This search asks which of 8 films that contain sulfur has an ionisation energy of 4.48 eV, within 0.07 eV. We calculate the ionisation energy with PW91 in SIESTA 5.4.2, one candidate at a time. All structures use geometries that PBE relaxed beforehand. Earlier calculations give the band gap of each candidate, listed below.

```
candidate	crystal structure	film	band gap (eV)
Sn4PbTe2S3(11-20)	R3m	6.5 Å	0.570
CaMg2Sn2S5(100)	I4/mmm	4.0 Å	2.189
GaCuS2(100)	Pmn2_1	7.5 Å	1.384
Hf3As2S3(10-10)	P-62m	6.2 Å	0.151
MgZn2SeS2(11-20)	P3m1	7.9 Å	2.710
Zn5SeS4(11-20)	R3m	7.8 Å	2.564
TiTl2As2S6(10-10)	P-3	17.2 Å	1.073
Cd5Te2Se2S(11-20)	R3m	8.9 Å	1.454
```

Earlier results for films that contain sulfur show that those with a larger band gap mostly have a higher ionisation energy. This guides the choice among the candidates.

The first candidate is Hf3As2S3(10-10), with an ionisation energy of 3.40 eV.

Since the value is too low, we move to a larger band gap and calculate GaCuS2(100) (1.384 eV), which yields 5.43 eV.

The last two results, joined by a straight line, point to a band gap of about 0.807 eV. Of the candidates left, Sn4PbTe2S3(11-20) lies closest with 0.570 eV. It gives 4.37 eV.

Too low, so we choose TiTl2As2S6(10-10), whose band gap is larger at 1.073 eV. Its result is 5.37 eV.

After four runs, the search stops with no crystal found. The results and the search rule place the band gap of the wanted crystal between 0.570 eV and 1.073 eV. No untried candidate lies in this interval. The nearest value comes from Sn4PbTe2S3(11-20), with 4.37 eV.